Target: an effective hole mass of 0.5 mₑ, within 0.1 mₑ, among 10 crystals that contain magnesium. Each candidate is calculated in turn with LDA in GPAW. The table below lists the band gap of each candidate, taken from earlier calculations.

| candidate | band gap (eV) |
|---|---|
| MgSe (rock salt) | 1.72 |
| Mg6SbAs3 (Cm) | 0.59 |
| Na4MgZn3As4 (I-42m) | 0.52 |
| Ba2Mg4Bi3As (Cm) | 0.55 |
| MgSi2GeO6 (R3) | 2.84 |
| Mg3HgSe4 (P-43m) | 1.38 |
| BaMg2BiAs (C2/m) | 0.60 |
| Mg2TiGeO6 (R3) | 3.30 |
| Mg3TeS2 (P3m1) | 1.24 |
| MgZnCdTe3 (P3m1) | 0.98 |

Guided by earlier results for crystals that contain magnesium, where a larger band gap mostly came with a larger effective hole mass, the search picks candidates accordingly. First up is BaMg2BiAs, at 0.2 mₑ. Next, Mg3TeS2, picked for its larger band gap of 1.24 eV because the last value was too low. It returns 0.4 mₑ. Since this crystal fits, the search stops after two runs.